Target: a density of 5.1 g/cm³ for Cd4SeS3 (Cm), within 0.1 g/cm³. Setting to vary: share of S replaced by Te. Each value is calculated with PBEsol in VASP 6.6.1. Only 0, 33.3, 66.7 and 100 % can be used as settings.

The first run is at 66.7 %. It gives 5.6 g/cm³. The value is too high. We do not yet know the direction, so we try 0 %. This gives 5.1 g/cm³. Close enough. The search stops after two runs.